The task is to find, among 10 films that contain aluminium, one whose ionisation energy is 5.779 eV to within 0.050 eV. Each candidate is calculated in turn with LDA in GPAW 26.7.0. Before these calculations, the structures were relaxed with a different method, r2SCAN.

From earlier calculations we already know the band gap of every candidate. These values are collected in the following table.

```
candidate          crystal structure    film  band gap (eV)
AlAs(001)                       Pa-3   7.0 Å           1.66
AlGa2As3(100)                   Imm2  10.0 Å           0.76
ScAl2GaO6(10-10)               P-3m1  10.9 Å           2.41
Al4GeO8(001)                    C2/m  22.8 Å           2.14
AlB3P2N2(010)                     Cm   7.6 Å           0.75
AlGa2SbAs2(11-20)               P3m1  10.3 Å           0.62
AlIn2As3(100)                  I-4m2   6.3 Å           0.33
GaAlAs2(11-20)                  P3m1  16.0 Å           1.11
AlGaSbAs(11-20)                  R3m   4.2 Å           1.52
Ga3AlAs4(11-20)                 P3m1  10.0 Å           1.30
```

Earlier calculations on films that contain aluminium show that the ionisation energy mostly increases with the band gap. This rule, which we apply only to films that contain aluminium, guides the choice. Starting with AlB3P2N2(010), we find an ionisation energy of 5.087 eV. We are below the target, so we move to AlGaSbAs(11-20), with a larger band gap of 1.52 eV. Its result is 5.256 eV. The value falls short, which points to a crystal with a larger band gap. For ScAl2GaO6(10-10) (band gap 2.41 eV) the calculation yields 6.348 eV. Drawing a straight line through the last two points, we expect the target near a band gap of 1.95 eV. The closest remaining candidate is Al4GeO8(001), at 2.14 eV, which yields 6.884 eV. This goes against our rule of thumb: Al4GeO8(001) lies further from the target. Clearly the band gap does not decide everything, and the search goes on. Since the value is too high, we look for a smaller band gap. AlAs(001), at 1.66 eV, gives 5.782 eV. This is the crystal we were looking for, so the search ends after five runs.